For Si3N4 (P6_3/m), the strain along [1-100] under uniaxial stress is sought at which the volume per atom amounts to 10.322 Å³, with a tolerance of 0.009 Å³. Calculations with PBEsol+D3(BJ) in VASP 6.6.1 serve to find it. The settings open to calculation are restricted to -3, -2, -1 and 0 %.

A value of 10.252 Å³ results from the first run, at -2 %. Because the current result is too low and stretching a crystal usually gives it more volume, the search proceeds to 0 %. The value found there is 10.341 Å³. The results at -2 % and 0 % bracket the target. A run is therefore made at -1 %, between them, and yields 10.296 Å³. Although the results for the neighbouring settings -1 % and 0 % lie on either side of the target of 10.322 Å³, both fall outside the tolerance. The best available result is therefore that for 0 %, namely 10.341 Å³. If the result is assumed to vary linearly between -1 % and 0 %, the target corresponds to about -0.4 %.

All runs described in the preceding paragraphs are collected in the following table, in the order in which they were performed.

```
strain (%),volume per atom (Å³)
-2,10.252
0,10.341
-1,10.296
```